The task is to set the pressure so that the mean nearest-neighbour distance of Al2CdS4 (I-4) is 2.2901 Å, give or take 0.0020 Å. We use PBE calculations in GPAW. Only the following settings are possible for the runs: 0, 2, 4 and 6 GPa.

The first result, at 0 GPa, is 2.3179 Å. It is known that pressure usually brings the atoms closer together. The current value is too high, so the next setting was 2 GPa. This run gave 2.3034 Å. Fitting a straight line to the last two runs, we expect the target at about 3.8 GPa. We run at 4 GPa, as close as we can get. The result is 2.2898 Å. This result is within the tolerance. The search took three runs in total.

Every run from the steps above appears in the table below, with the first run at the top.

```
pressure (GPa)  mean nearest-neighbour distance (Å)
0                                            2.3179
2                                            2.3034
4                                            2.2898
```